Control of density in Li2ZnSeO (P4/mmm) by strain along [100] under uniaxial stress

Calculations with PBE in the unnamed code are used to find the strain along [100] under uniaxial stress that brings the density of Li2ZnSeO (P4/mmm) to 4.436 g/cm³ within 0.004 g/cm³. Only the following settings can be evaluated: -1.2, 0, +1.2 and +2.4 %.

At +1.2 %, the initial run gives 4.467 g/cm³. At this stage the result is too high. It is known that stretching a crystal usually lowers its density. The search therefore moves to +2.4 %, where the value is 4.438 g/cm³. This satisfies the tolerance, and the search is concluded.